I search for the pressure at which the lattice parameter a of SnPb3S4 (Cmmm) comes to 8.3064 Å, accepting a deviation of 0.0100 Å. Each run is an r2SCAN calculation in VASP 6.6.1. Only the following settings can be computed: 0, 1.5, 3, 4.5 and 6 GPa.

Starting at 1.5 GPa, I get 8.3290 Å. So far the value is too high. From physics, pressure usually shortens the lattice parameters. I therefore continue with 3 GPa, and the result is 8.2648 Å. Between the neighbouring settings 1.5 GPa and 3 GPa the result passes the target of 8.3064 Å, but neither comes close enough. The nearest is 1.5 GPa at 8.3290 Å. Interpolating linearly, I estimate the target would be reached at about 2.0 GPa.